We require the biaxial strain in the (111) plane that brings the minimum direct gap of CsI (rock salt) to 5.95 eV (tolerance 0.01 eV). Runs were made with ABINIT 10.8.3 at the G0W0@PBE level. Before these calculations, all structures had been relaxed using PBEsol. Runs are limited to 0, +1, +2 and +3 %, and no intermediate settings are available.

The first run, at +3 %, gives 5.89 eV.
Because the first setting was at the edge of the range and its value was too low, the remaining settings all lie in one direction. +2 % follows and returns 5.92 eV.
Drawing a straight line through the two most recent results puts the target near +1.0 %. At +1 %, the closest available setting, the result is 5.95 eV.
That is close enough to the target, and the search stops at this point.